# Picking one of the crystals of two elements by its minimum direct gap

The task is to find, among 10 crystals of two elements, a crystal whose minimum direct gap is 5.0 eV within 0.1 eV. The calculations use r2SCAN in GPAW 26.7.0. They are done one candidate at a time. Before these calculations, all structures had been relaxed with rVV10. Each candidate's mean atomic mass is known in advance, as follows:

| candidate | structure | mean atomic mass (u) |
|---|---|---|
| AlN | P6_3/mmc | 20 |
| MoSe2 | P6_3/mmc | 85 |
| BN | P-6m2 | 12 |
| GeS | Pnma | 52 |
| MoTe2 | P6_3/mmc | 117 |
| GeTe | Pnma | 100 |
| GeSe | Pnma | 76 |
| GaN | P6_3/mmc | 42 |
| GeTe | wurtzite | 100 |
| BN | P6_3/mmc | 12 |

Among crystals of two elements, a higher mean atomic mass mostly goes with a smaller minimum direct gap. Earlier results show this. It guides which candidate to try next.

First candidate: MoSe2, with a minimum direct gap of 1.4 eV. Below the target, so we move to a lower mean atomic mass. BN (P-6m2) (12 u) yields 5.1 eV. BN (P-6m2) meets the target, with 5.1 eV. The search took two runs.